The volume per atom is sought at which the pressure of Ag (diamond) comes to 4 GPa, to within 1 GPa. Runs use PBEsol with the unnamed plane-wave code. Calculations are available only at 22.285, 24.193, 25.293, 27.516, 28.592 and 29.691 Å³.

First run: 24.193 Å³, giving 8 GPa.

The last result is too high. As a smaller volume means a higher pressure, the next candidate is 28.592 Å³, whose run gives -2 GPa.

The last two results, joined by a straight line, point to about 26.0 Å³. At 25.293 Å³, the nearest setting, the result is 4 GPa.

The setting 25.293 Å³ meets the target, giving 4 GPa.